The volume per atom of Mg2Zn3O5 (R3m) was calculated with SIESTA at the PBEsol+D3 level for several values of the strain along [0001] under uniaxial stress, until a value of 11.66 Å³ was reached within 0.01 Å³. No runs are possible at settings other than -3, -2, -1 and 0 %.

A value of 11.60 Å³ resulted from the initial run at -3 %. The value obtained so far was too low. Since stretching a crystal usually gives it more volume, the search moved to -1 %, which gave 11.71 Å³. A straight line through the last two runs reaches the target at about -1.9 %. The nearest available setting, -2 %, gave 11.65 Å³. The target of 11.66 Å³ is thus met within the tolerance, and the search was concluded after three runs.